This section looks for the strain along [010] under uniaxial stress that gives CsPbBr3 (Amm2) a volume per atom of 39.08 Å³, within 0.06 Å³. All runs use PBEsol in VASP. Calculations are available only at -1.2, 0, +1.2 and +2.4 %.

The starting point is -1.2 %. There the value is 38.92 Å³. A result that is too low calls for a change of setting. The change is chosen because stretching a crystal usually gives it more volume. +1.2 % is taken next. It yields 39.52 Å³. The last two runs define a straight line. It meets the target at about -0.6 %. The next run is at 0 %, the nearest available setting, and gives 39.22 Å³. Between -1.2 % and 0 % there is no further setting. Their results enclose the target of 39.08 Å³. Neither lies within the tolerance. 0 % is closest, with 39.22 Å³. The target would be reached at about -0.6 % on a straight line.